The aim is a surface energy of 1.8 J/m² (within 0.1 J/m²) among 12 films that contain ruthenium. PBE calculations in VASP 6.6.1 treat one candidate at a time. The table below lists the mean nearest-neighbour distance of each candidate, known from earlier calculations.

```
candidate        crystal structure    film  mean nearest-neighbour distance (Å)
Ru2AsP(010)                 Pmc2_1  13.0 Å                               2.2933
Al2CoRu(110)               Heusler   4.1 Å                               2.5172
Fe2NiRu(110)                P4/mmm   8.4 Å                               2.4606
NbAlRu2(110)                P4/mmm   4.4 Å                               2.5795
RhRu2(0001)              CdI2 type  13.2 Å                               2.6472
Ir2Ru(0001)              CdI2 type  20.1 Å                               2.6793
RhRu3(010)                    Pmmn   6.5 Å                               2.6028
RhRuO4(001)                 P2_1/c   5.1 Å                               1.8913
TiNbRu2(110)                P4/mmm   6.6 Å                               2.6530
ScTaRu2Si2(100)             Pmn2_1   8.0 Å                               2.4750
GaRu2P(100)                   P2_1   9.5 Å                               2.3410
CoNiRuSi6(100)                Imm2   3.8 Å                               2.3175
```

Guided by earlier results for films that contain ruthenium, in which a larger mean nearest-neighbour distance mostly accompanies a higher surface energy, the search picks candidates accordingly.

1. Starting with Ir2Ru(0001) yields 2.0 J/m².
2. Since the value is too high, NbAlRu2(110) is tried next, having a smaller mean nearest-neighbour distance of 2.5795 Å. It yields 2.2 J/m².
3. The result for NbAlRu2(110) moved away from the target, against the rule of thumb, so mean nearest-neighbour distance is not the only factor. The search continues. Next is CoNiRuSi6(100), whose mean nearest-neighbour distance of 2.3175 Å is smaller. Its result is 1.4 J/m².
4. From a straight line through the two latest points, the target lies near a mean nearest-neighbour distance of 2.4485 Å. We calculate Fe2NiRu(110), at 2.4606 Å, and obtain 2.0 J/m².
5. A smaller mean nearest-neighbour distance is needed, and GaRu2P(100) (2.3410 Å) is calculated next, returning 1.9 J/m².

Matching the target of 1.8 J/m², this crystal is the one sought, found after five runs.